Goal: find one of 15 point defects in crystals that contain tin with a substitution energy of 5.650 eV, within 0.200 eV. Candidates are calculated one by one with SevenNet-l3i5 in SevenNet 0.13.0.

Earlier calculations provide the change in volume per atom for all candidates, as listed here.

```json
[
  {"candidate": "Si4SnC5", "crystal structure": "R3m", "defect": "P-doped, cell of 30 atoms", "change in volume (%)": 3.221},
  {"candidate": "Si6Ge3Sn2C", "crystal structure": "P1", "defect": "As-doped, cell of 48 atoms", "change in volume (%)": 0.006},
  {"candidate": "TaSnS2", "crystal structure": "P6_3/mmc", "defect": "I-doped, cell of 32 atoms", "change in volume (%)": 2.847},
  {"candidate": "Sr4SnO6", "crystal structure": "R-3c", "defect": "Pb-doped, cell of 44 atoms", "change in volume (%)": 0.949},
  {"candidate": "CaLa2SnO6", "crystal structure": "R-3", "defect": "Bi-doped, cell of 40 atoms", "change in volume (%)": 3.440},
  {"candidate": "Ba2SrSn3O9", "crystal structure": "P-3m1", "defect": "N-doped, cell of 30 atoms", "change in volume (%)": 0.897},
  {"candidate": "SiGe4Sn", "crystal structure": "P3m1", "defect": "As-doped, cell of 24 atoms", "change in volume (%)": 0.409},
  {"candidate": "MgCu4Sn", "crystal structure": "F-43m", "defect": "Bi-doped, cell of 24 atoms", "change in volume (%)": 1.400},
  {"candidate": "Si2GeSn", "crystal structure": "P3m1", "defect": "Pb-doped, cell of 36 atoms", "change in volume (%)": 0.701},
  {"candidate": "GeSn3O8", "crystal structure": "Immm", "defect": "As-doped, cell of 24 atoms", "change in volume (%)": 10.674},
  {"candidate": "GeSn2C", "crystal structure": "Cm", "defect": "B-doped, cell of 36 atoms", "change in volume (%)": -3.805},
  {"candidate": "Si4GeSnC4", "crystal structure": "Cm", "defect": "Al-doped, cell of 30 atoms", "change in volume (%)": 0.615},
  {"candidate": "Ge2SnC3", "crystal structure": "Cc", "defect": "P-doped, cell of 36 atoms", "change in volume (%)": 3.248},
  {"candidate": "CdSnO3", "crystal structure": "Pnma", "defect": "Ga-doped, cell of 40 atoms", "change in volume (%)": -0.841},
  {"candidate": "Li2AgSn", "crystal structure": "F-43m", "defect": "Au-doped, cell of 32 atoms", "change in volume (%)": -0.273}
]
```

The search relies on a rule for point defects in crystals that contain tin. From earlier results, those with a larger change in volume per atom mostly show a higher substitution energy.

The first candidate is Bi-doped MgCu4Sn. Its substitution energy comes out as 0.494 eV. Too low. We pick a candidate with a larger change in volume per atom, As-doped GeSn3O8 (10.674 %). The result is 5.561 eV. This crystal is the match. The search took two runs.